## Selection of a crystal by maximum zone-centre phonon frequency without LO shift from crystals that contain tantalum

Which of 10 crystals that contain tantalum has a maximum zone-centre phonon frequency without LO shift of 659.29 cm⁻¹, within 10.00 cm⁻¹? We calculated the maximum zone-centre phonon frequency without LO shift with PET-OMAD-S in UPET, one candidate at a time.

Below, each candidate is listed together with its known mean atomic mass.

| candidate | structure | mean atomic mass (u) |
|---|---|---|
| ZrTiTa2N4 | Pmm2 | 69.6 |
| TaWMo3As5 | P3m1 | 102.7 |
| Ta5MoN6 | Pmm2 | 90.4 |
| Zr2Ta2CN | P3m1 | 95.1 |
| ZrTi2Ta2Si5 | R3m | 68.9 |
| Ta2NbV2C5 | Imm2 | 61.7 |
| Ta5NbC3N3 | Amm2 | 89.6 |
| TaNb2MoC2 | P3m1 | 81.1 |
| TaVC2 | P4/mmm | 64.0 |
| LuTaS2 | P-6m2 | 105.0 |

The choice of candidates was guided by earlier results for crystals that contain tantalum, in which a higher mean atomic mass mostly goes with a lower maximum zone-centre phonon frequency without LO shift.

The first candidate, LuTaS2, gives a maximum zone-centre phonon frequency without LO shift of 394.92 cm⁻¹. To raise the result, we selected a crystal with a lower mean atomic mass: TaNb2MoC2, at 81.1 u. Its calculation yields 659.24 cm⁻¹. The result lies within the tolerance, and this crystal is therefore the one sought.